We look for an elastic constant C12 of 161 GPa, within 5 GPa, among 13 crystals of four elements. The candidates are calculated one after the other with PET-OMat-S, run in UPET 0.3.1.

We start from values found in earlier calculations. The following table gives the volume per atom for each candidate.

```
candidate	volume per atom (Å³)
YCd4SbO4 (P4/mmm)	18.5
FeNi3Pd3Pt (P-4m2)	13.3
Al4GaHgSe8 (F-43m)	23.5
Ni4CuAgSn2 (R-3m)	14.0
Al2Ga2In3P7 (R3m)	23.2
Hf2TaSiC2 (P3m1)	14.0
Sc6AlGaC2 (P4/mmm)	18.2
Mg2Zn2CdS5 (R3m)	22.5
SrLiTiH6 (F-43m)	12.6
Al2B2SbN3 (P3m1)	11.4
Ti2MoSiC2 (P-6m2)	12.0
MnCrCd2Pt2 (R3m)	21.3
GaIn2AuSb4 (R3m)	33.1
```

Earlier results for crystals of four elements show that those with a larger volume per atom mostly have a lower elastic constant C12. We use this to guide the choice.

1. First in line is MnCrCd2Pt2. The calculated elastic constant C12 is 96 GPa.
2. Too low. To bring the value up, we move to a smaller volume per atom. The next candidate is YCd4SbO4 with 18.5 Å³, and it gives 79 GPa.
3. The rule of thumb fails for YCd4SbO4. Its result lies further from the target, so the volume per atom does not tell the whole story. We go on. We are below the target, so the next crystal should have a smaller volume per atom. Sc6AlGaC2 fits, with 18.2 Å³, and gives 40 GPa.
4. For Sc6AlGaC2 the value went the wrong way, although the rule of thumb said otherwise. The volume per atom alone does not decide the outcome, and we continue. We are below the target, so the next crystal should have a smaller volume per atom. Ni4CuAgSn2 fits, with 14.0 Å³, and gives 114 GPa.
5. That is too low, so next we pick a crystal with a smaller volume per atom: FeNi3Pd3Pt, at 13.3 Å³. It gives 160 GPa.

This is within the tolerance of the target, so this crystal is the one we were looking for.